Among 13 films with (11-20) faces, I looked for one with an ionisation energy of 5.277 eV, give or take 0.050 eV. Each candidate was calculated separately with PBE in VASP 6.6.1.

From earlier calculations we already know the band gap of every candidate:

| candidate | crystal structure | film | band gap (eV) |
|---|---|---|---|
| PbSbAsO6(11-20) | P312 | 10.4 Å | 2.45 |
| Al2Ga2SbAs3(11-20) | R3m | 4.1 Å | 1.67 |
| Ga2In3Sb4As(11-20) | R3m | 4.5 Å | 1.08 |
| MgBeO2(11-20) | P3m1 | 6.1 Å | 3.49 |
| Y2O3(11-20) | P-3m1 | 3.7 Å | 2.77 |
| TaSiC2(11-20) | R3m | 6.4 Å | 0.18 |
| In2AsP(11-20) | P3m1 | 10.7 Å | 0.96 |
| ZnSiSb2(11-20) | R3m | 4.3 Å | 0.67 |
| Zn2TeS(11-20) | R3m | 6.2 Å | 1.88 |
| GaInBiAs(11-20) | R3m | 6.7 Å | 0.25 |
| GaInSb2(11-20) | R3m | 11.4 Å | 0.46 |
| GaInAs2(11-20) | P3m1 | 6.3 Å | 0.88 |
| TiSiC2(11-20) | P3m1 | 6.5 Å | 0.79 |

Among films with (11-20) faces, the earlier data show band gap and ionisation energy mostly rising together: a larger band gap usually means a higher ionisation energy. The choice of candidates follows that.

First up: GaInAs2(11-20), with an ionisation energy of 5.215 eV. Too low means going to a larger band gap. For In2AsP(11-20) (band gap 0.96 eV) the result is 5.128 eV. In2AsP(11-20) went in the opposite direction to what the band gap suggested, so the band gap is only a rough guide. Since the result is below the target, I picked a crystal with a larger band gap, Ga2In3Sb4As(11-20) with 1.08 eV, and got 4.883 eV. Ga2In3Sb4As(11-20) went in the opposite direction to what the band gap suggested, so the band gap is only a rough guide. Since the result is below the target, I picked a crystal with a larger band gap, Al2Ga2SbAs3(11-20) with 1.67 eV, and got 5.287 eV. This crystal fits 5.277 eV, which means the search is over after four runs.